**Screening crystals of space group Cm for a chosen formation energy**

Among 13 crystals of space group Cm, find one with a formation energy of -0.1975 eV/atom (tolerance 0.0400 eV/atom). Calculations: PBEsol in VASP, one candidate per run. Each candidate's volume per atom, from earlier calculations:

```
candidate      volume per atom (Å³)
Si2Sn3                        28.22
Hg5PbSe4S2                    28.64
Pd3Sn2Sb2                     20.56
Zr2WMoN4                      10.91
ZnCdSe2                       25.21
Al5Sb2As2P                    24.74
TaWMo2As6                     17.28
Al2In4SbAs5                   27.34
Sc2Al3Ga2N7                    9.54
Nb3W3C5                       11.45
Al3GaIn2Sb5As                 29.76
Ni3Ag2Sn2                     16.23
Ga2Sb2As3P                    23.62
```

Earlier results for crystals of space group Cm show that a larger volume per atom mostly goes with a higher formation energy, which guides the choice here. Starting with ZnCdSe2: -0.5937 eV/atom. As the value fell short of the target, Hg5PbSe4S2, whose volume per atom is larger at 28.64 Å³, was calculated next and gave -0.1906 eV/atom. So this one matches -0.1975 eV/atom, and the search ends here.